The question is at what share of Al replaced by B the mean nearest-neighbour distance of AlN (wurtzite) reaches 1.67 Å, to within 0.02 Å. It is answered by calculations with PBEsol in VASP. We can run at 0, 25, 50, 75 and 100 % and at no other settings.

Starting at 0 %, the result is 1.89 Å. Value too high on the first run, at the limit of the range. With only one side left to try, 25 % is the obvious next step. It returns 1.73 Å. Going the right way, though not yet far enough. At 75 % the result is 1.60 Å. A straight line through the last two runs reaches the target at about 48 %. The nearest setting available is 50 %, which gives 1.66 Å. Inside the tolerance, so no further runs are needed. Four runs in all.